# Progress on screening films that contain mercury by electron affinity

The task is to pick out, from 8 films that contain mercury, one with an electron affinity of 5.1 eV within 0.1 eV. The candidates are calculated singly with r2SCAN+rVV10 in VASP. Before these calculations, we relaxed all structures with r2SCAN.

For each candidate, the band gap is known from calculations done before. The values are:

```
candidate        crystal structure    film  band gap (eV)
MgBeHgS3(11-20)               P3m1   5.8 Å           2.45
ZnHg2Te3(010)                 Imm2  13.8 Å           0.89
Cd2HgTe2S(010)                Imm2   6.7 Å           1.02
MgHg2Te3(100)                I-4m2   9.2 Å           1.28
KHgS(001)                     C2/m  14.2 Å           1.32
Hg2TeSe(11-20)                 R3m   9.1 Å           0.87
HgSe(110)              zinc blende  17.4 Å           0.30
HgS(110)               zinc blende  12.5 Å           0.69
```

Previous calculations on films that contain mercury show a pattern: where the band gap is larger, the electron affinity is mostly smaller. This steers our choice.

The search opens with MgBeHgS3(11-20). Its electron affinity is 3.6 eV. Too low. Going to a smaller band gap, we tried MgHg2Te3(100) (1.28 eV) and got 4.2 eV. To bring the value up to the target, we chose a crystal with a smaller band gap, namely HgS(110) at 0.69 eV. The result is 5.1 eV. This crystal meets the target of 5.1 eV, which completes the search.